This section looks for a density of 12.402 g/cm³ among 12 crystals of three elements, with a tolerance of 0.400 g/cm³. Calculations use PBEsol in GPAW 26.7.0 and are done one by one.

Known values of the mean atomic mass for all candidates:

| candidate | mean atomic mass (u) |
|---|---|
| Fe2PdPt (I4/mmm) | 103 |
| Fe2NiPt (Pmmm) | 91 |
| Mn3ZnF8 (P-42m) | 32 |
| ZrMoP2 (Imm2) | 62 |
| NbSi2B (R3m) | 40 |
| CaZnF4 (I4_1/a) | 30 |
| ZnGa2Se4 (I-4) | 74 |
| AlGa5As6 (P3m1) | 69 |
| Mg4As2Te (P-6m2) | 54 |
| VSi5C6 (P-4m2) | 22 |
| SrAlGa (P-6m2) | 61 |
| NaLaPt10 (P6/mmm) | 176 |

For crystals of three elements, a higher mean atomic mass mostly goes with a higher density. The choice of candidate follows this.

The first candidate is NaLaPt10. Its density comes out at 16.276 g/cm³.

Too high. Next is Fe2PdPt, whose mean atomic mass is lower at 103 u. The result is 12.831 g/cm³.

A linear estimate from the last two results gives a mean atomic mass of about 94 u. The closest remaining candidate is Fe2NiPt (91 u), which gives 12.374 g/cm³.

This crystal matches the target. No further candidates are needed.